Problem: which of 10 point defects in crystals that contain phosphorus has a change in volume per atom of 0.445 %, within 0.100 %? I calculate the change in volume per atom with revTPSS in VASP, one candidate at a time.

The table below shows the distance to the site's neighbours for every candidate, taken from earlier calculations.

| candidate | crystal structure | defect | mean distance to neighbours (Å) |
|---|---|---|---|
| CaCd2P2 | P-3m1 | Sn-doped, cell of 30 atoms | 2.92 |
| Ga2PN | P3m1 | C-doped, cell of 36 atoms | 1.97 |
| WP | I4_1md | Se-doped, cell of 36 atoms | 2.53 |
| Al2Ga4P3N3 | Cm | 16.7% C | 2.02 |
| BaCd2P2 | P-3m1 | S-doped, cell of 30 atoms | 2.83 |
| Al5AsP4 | R3m | 20% Ge | 2.37 |
| Al3Ga3AsP5 | P1 | Pb-doped, cell of 36 atoms | 2.70 |
| Ga5Sb2As2P | Imm2 | 20% Pb | 2.98 |
| Ga3In3Sb4P2 | C222 | Sn-doped, cell of 24 atoms | 2.82 |
| Al3Ga2As3P2 | Cm | 16.7% Si | 2.37 |

I choose using a trend from earlier results for point defects in crystals that contain phosphorus: where the distance to the site's neighbours is larger, the change in volume per atom is mostly larger as well.

1. I start with Ga5Sb2As2P with 20% Pb, whose change in volume per atom comes out as 5.944 %.
2. The value is too high, so the next candidate is Al2Ga4P3N3 with 16.7% C, with a smaller distance to the site's neighbours of 2.02 Å. It yields 0.010 %.
3. Since that falls short, I pick Al5AsP4 with 20% Ge, with the larger distance to the site's neighbours of 2.37 Å. Its result is 0.446 %.

That matches the target of 0.445 % within the tolerance, so I stop here.